### Finding the pressure that gives TiNbGe2 (Cmmm) a set volume per atom

We want the pressure at which the volume per atom of TiNbGe2 (Cmmm) reaches 15.668 Å³, within 0.060 Å³. PBE calculations in CP2K 2026.2 answer this. Our data set gives results at 0, 2.5, 5, 7.5 and 10 GPa only.

We begin with 0 GPa. This gives 16.807 Å³. Here pressure lowers the volume per atom. Our result is too high, so 2.5 GPa is the sensible next step. It yields 16.490 Å³.

The last two runs give a linear estimate of about 9.0 GPa. We choose 10 GPa, the closest setting, and find 15.696 Å³. This lies within the tolerance of the target, so the search ends.